Target: a band gap of 1.17 eV, within 0.06 eV, among 9 crystals that contain arsenic. Candidates are computed one by one using GLLB-SC in GPAW 26.7.0. Prior to these runs, each structure was relaxed with r2SCAN. Candidates and their mean atomic mass, known beforehand:

```
candidate     structure  mean atomic mass (u)
AlGa2In2As5          Cm                  77.1
AlGa3As3P            Cm                  61.5
In2AsP             P3m1                  83.9
AlIn3As4          P-43m                  83.9
AlB3As4           P-43m                  44.9
MgGeAsP      I2_12_12_1                  50.7
Zn2Si2SbAs3          C2                  66.7
Ga3InAs4          I-42m                  78.0
Al3InAs2P2         Pmm2                  50.9
```

Earlier results show that, for crystals that contain arsenic, the band gap is mostly smaller when the mean atomic mass is higher. This guides which candidate comes next.

The search begins with Al3InAs2P2, at 2.11 eV.

Since the value is too high, we pick AlGa2In2As5 with its higher mean atomic mass (77.1 u) and obtain 0.74 eV.

A straight line through the last two results puts the target at a mean atomic mass of about 68.9 u. Closest among those left is Zn2Si2SbAs3 (66.7 u), which gives 1.27 eV.

No untried candidate has a mean atomic mass between 66.7 u and 77.1 u, the range indicated by the results and the search rule. The search therefore ends after three runs without a match, with Zn2Si2SbAs3 closest at 1.27 eV.